Using the biaxial strain in the (001) plane to bring the volume per atom of InAlSb2 (P-4m2) to a chosen value

What we set out to find was the biaxial strain in the (001) plane that brought the volume per atom of InAlSb2 (P-4m2) to 32.14 Å³ within 0.04 Å³, using TPSS calculations in VASP 6.6.1. Only the settings -2.25, -1.5, -0.75 and 0 % are admissible for the calculations.

Our first try was at 0 %, which came out at 32.67 Å³. At this point the value was too high. We knew that stretching a crystal usually gives it more volume, so we moved to −0.75 %, which gave 32.42 Å³. The linear estimate from the last two runs put the target at about −1.59 %, so we went to −1.5 %, the nearest available setting. That gave 32.17 Å³. So we had hit the target within the tolerance and stopped.